## The formation energy of crystals of space group I-4: a search for a wanted value

The task is to find, among 10 crystals of space group I-4, a crystal with a formation energy of −2.87 eV/atom, within 0.10 eV/atom. We calculate the formation energy for one candidate after another, with SevenNet-0 in SevenNet. From earlier calculations, the volume per atom of each candidate is already known. The values are listed below.

\begin{tabular}{lr}
\hline
candidate & volume per atom (Å³) \\
\hline
AlIn4P5 & 25.2 \\
AlIn4Sb5 & 35.3 \\
MgCdSi2As4 & 24.6 \\
MgZnGaCuS4 & 20.3 \\
K2BaGeO4 & 21.0 \\
SrHfTiPbO6 & 13.2 \\
ZnAg2SnS4 & 23.7 \\
SiGeO4 & 16.1 \\
ZrHfSiGeO8 & 10.3 \\
AlIn4As5 & 28.3 \\
\hline
\end{tabular}

Earlier results for crystals of space group I-4 show that those with a larger volume per atom mostly have a higher formation energy. We use this to guide the choice of candidates. We start the search with AlIn4As5 and obtain −0.28 eV/atom. The result is above the target. We therefore choose a candidate with a smaller volume per atom, namely ZrHfSiGeO8 at 10.3 Å³, and obtain −2.84 eV/atom. With this, the target of −2.87 eV/atom is met, and the search among the crystals ends.